### Selecting among crystals that contain titanium by maximum zone-centre phonon frequency without LO shift

The aim is to find, among 13 crystals that contain titanium, a crystal whose maximum zone-centre phonon frequency without LO shift comes to 248 cm⁻¹ within 20 cm⁻¹. The maximum zone-centre phonon frequency without LO shift of one candidate at a time is calculated with PW91 in SIESTA. The following table lists the candidates together with their volume per atom, which earlier calculations had already provided.

| candidate | structure | volume per atom (Å³) |
|---|---|---|
| TiNi | CsCl type | 13.6 |
| TiAu | CsCl type | 17.5 |
| TiTaN2 | Imm2 | 10.4 |
| Ti2N2O | Cmc2_1 | 16.7 |
| TiC | rock salt | 10.2 |
| Ti2O3 | R-3c | 10.5 |
| TiAl2Ag | P4/mmm | 16.4 |
| ZrTiO4 | Cmmm | 11.8 |
| TiZn | CsCl type | 15.4 |
| Ti2Pt2SiGe | P-4m2 | 17.6 |
| BaTiO3 | cubic perovskite | 13.0 |
| TiWCN | R3m | 10.3 |
| Sr2TiNbSe6 | P4/mmm | 26.4 |

The choice of candidates followed a trend seen in earlier results for crystals that contain titanium, where a larger volume per atom mostly comes with a lower maximum zone-centre phonon frequency without LO shift.

1. The search begins with TiAu, and the calculation gives 129 cm⁻¹.
2. Being below the target, this calls for a smaller volume per atom. The next candidate is therefore TiZn, whose volume per atom of 15.4 Å³ leads to 237 cm⁻¹.

With this the search ended, since this crystal meets the target of 248 cm⁻¹, after two runs in total.